The goal is to find the pressure that brings the change in volume per atom of HfSnPb2O6 (P4/mmm) to -7.1 %, with a tolerance of 0.3 %. Each run is a PBEsol calculation in VASP 6.6.1. The available runs cover 5, 10, 15 and 20 GPa, and no other settings.

At 10 GPa, the first calculation gives -5.0 %. The value lies above the target, and one run alone does not show the direction. So we also calculate at 20 GPa and get -8.9 %. The linear estimate from the last two runs is about 15.4 GPa. Of the available settings, 15 GPa is nearest. It gives -7.1 %. That meets the target of -7.1 % within the tolerance, and the search ends.